This search determines which of 9 crystals that contain lead reaches a minimum direct gap of 2.65 eV within 0.09 eV. The minimum direct gap is obtained with MS2 in GPAW 26.7.0, for one candidate per run. Structures used in these calculations had been relaxed with PBE.

Known values of mean atomic mass for all candidates:

| candidate | mean atomic mass (u) |
|---|---|
| SiPbC2 (P-4m2) | 65 |
| PbTe (rock salt) | 167 |
| Pb2ClOF (Cmme) | 97 |
| Pb2SeS (R-3m) | 131 |
| PbTiO3 (cubic perovskite) | 61 |
| TiSnPb2O6 (R3m) | 68 |
| PbS (rock salt) | 120 |
| Ba2TiPbO6 (P4/mmm) | 63 |
| Nb2PbO6 (R3) | 54 |

Selection rule, valid for crystals that contain lead: a higher mean atomic mass mostly indicates a smaller minimum direct gap, according to earlier results. For Nb2PbO6, the first crystal calculated, the minimum direct gap comes out as 3.04 eV. To lower the result, TiSnPb2O6 is chosen, whose mean atomic mass is higher (68 u). Its value is 2.67 eV. This crystal is the one sought, and the search ends.